Using WC in SIESTA, we will calculate the band gap of 10 crystals that contain zinc one by one until we find one at 2.10 eV, allowing a deviation of 0.08 eV. Since the mean nearest-neighbour distance of each candidate was calculated earlier, we can list it right away:

```
candidate,mean nearest-neighbour distance (Å)
Zn3MoN4 (Pmn2_1),1.928
Mg2Zn3Cd3O8 (Pm),2.014
CaZnSO (Pmm2),2.268
ZnCd5Se6 (R3),2.566
MgZnSeS (P3m1),2.444
ZnAu2SnS4 (I-42m),2.409
ZnSe2 (Pa-3),2.504
ZnSiO3 (C2/m),1.771
MgZn2CdS4 (P3m1),2.379
ZnNi (R-3m),2.501
```

Earlier results for crystals that contain zinc show that those with a larger mean nearest-neighbour distance mostly have a smaller band gap. We can use this to guide the choice. The first candidate is Mg2Zn3Cd3O8, and its band gap comes out as 0.60 eV. That falls short, so the next candidate is ZnSiO3, with a smaller mean nearest-neighbour distance of 1.771 Å. Its result is 2.92 eV. Using a straight line through the two latest results, the estimate is a mean nearest-neighbour distance of about 1.857 Å. Of the candidates left, Zn3MoN4 (1.928 Å) is closest, and its result is 2.11 eV. This crystal matches the target, which ends the search after three runs.